The goal is to find the pressure that gives RuP2 (Pnnm) a lattice parameter b of 5.8577 Å, within 0.0050 Å. Calculations with SevenNet-l3i5 in SevenNet 0.13.0 are used for this. We were limited to runs at 0, 4, 8 and 12 GPa.

At 0 GPa, the first run gives 5.9534 Å. So far the result is too high. Since pressure usually shortens the lattice parameters, the next setting should be 8 GPa. The run with 8 GPa gives 5.8909 Å. A linear estimate from the last two runs puts the target near 12.2 GPa. The closest setting I can use is 12 GPa. The result there is 5.8600 Å. This value is close enough to 5.8577 Å. No further runs are needed.